# A computational search of crystals that contain selenium for a specified mean nearest-neighbour distance

This search targets a mean nearest-neighbour distance of 2.5432 Å, within 0.0200 Å, among 10 crystals that contain selenium. Each candidate is calculated separately with PET-OMat-S in UPET 0.3.1. The following table gives the known mean atomic mass of every candidate.

```
candidate      structure  mean atomic mass (u)
Zn6CdTe4Se3          R3m                 89.43
GeBi2Te2Se2         R-3m                129.10
MnCdSeS              R3m                 69.59
MgCd2Se2S           P3m1                 73.19
MgCdSeS             Pmm2                 61.94
Zn4TeSe2S           Ama2                 72.39
GaSbTe2Se           Imm2                105.13
PdSe            P4_2/mmc                 92.70
Ge2Sn6Te2Se5S         Pm                 96.23
V3Sb2Se3           P-62m                 79.16
```

For crystals that contain selenium, a larger mean nearest-neighbour distance has mostly been found together with a higher mean atomic mass, and the selection relies on this. We start with Zn6CdTe4Se3, which gives 2.5820 Å. The result exceeds the target. We turn to MgCd2Se2S, whose mean atomic mass is lower at 73.19 u, and obtain 2.7662 Å. The rule of thumb fails for MgCd2Se2S, whose result moved away from the target. The mean atomic mass alone does not decide the outcome. Since the value lies above the target, we choose MgCdSeS, a crystal with a lower mean atomic mass (61.94 u). It returns 2.5373 Å. After three runs, this crystal is identified as the one sought.